Screening crystals of space group R3m by minimum direct gap

We look among 12 crystals of space group R3m for one whose minimum direct gap is 0.471 eV, to within 0.070 eV. Each candidate is calculated separately with rev-vdW-DF2 in VASP.

Known volumes per atom of the candidates, from earlier calculations:

| candidate | volume per atom (Å³) |
|---|---|
| Ga2PBr | 26.6 |
| B2SeC | 11.2 |
| Ge2Bi2Te4S | 30.1 |
| MgHgS2 | 22.0 |
| SiGeP2 | 23.3 |
| Bi3SbTe6 | 34.3 |
| ScSnBiTe4 | 32.2 |
| GeSe | 23.1 |
| GeSnTeSe | 27.6 |
| ZnIn2S4 | 23.1 |
| NaBiHN | 15.8 |
| ScBiSb2Te6 | 32.5 |

In earlier results for crystals of space group R3m, volume per atom and minimum direct gap mostly move in opposite directions: a larger volume per atom, a smaller minimum direct gap. That tells us where to look.

B2SeC first. Its minimum direct gap is 2.882 eV. Too high. So next a crystal with a larger volume per atom: ScSnBiTe4, whose volume per atom is 32.2 Å³. It gives 0.691 eV. Join the last two results with a straight line and the target falls at a volume per atom near 34.3 Å³. We take Bi3SbTe6, with 34.3 Å³, and get 0.173 eV. On a straight line through the last two points, the target needs a volume per atom of roughly 33.1 Å³. Nearest among those left: ScBiSb2Te6, at 32.5 Å³. It gives 0.445 eV. This crystal meets the condition, and the search ends here.